**Setting the biaxial strain in the (001) plane to obtain a target maximum zone-centre phonon frequency without LO shift for ZnCdTeSe (Pmm2)**

The task is to find the biaxial strain in the (001) plane at which ZnCdTeSe (Pmm2) has a maximum zone-centre phonon frequency without LO shift of 297 cm⁻¹, to within 1 cm⁻¹, using calculations with Stillinger-Weber in LAMMPS. Keep in mind that runs are available only at -2, -1, 0, +1 and +2 %, so the answer has to be one of these values.

As a starting point we take 0 %, and the result is 302 cm⁻¹.

That is above the target, but one point is not enough to know in which direction to move. A second run at -1 % gives 306 cm⁻¹.

If we draw a straight line through the two most recent results, it meets the target near +1.2 %. We therefore run at +1 %, the closest setting we can use, and get 297 cm⁻¹.

Since the value now falls within the tolerance, no further runs are needed, and the search finishes after three runs.

Here are all the runs from this section, listed in the order they were carried out.

\begin{tabular}{lr}
\hline
strain (\%) & max. phonon at Γ, no LO shift (cm⁻¹) \\
\hline
0 & 302 \\
-1 & 306 \\
1 & 297 \\
\hline
\end{tabular}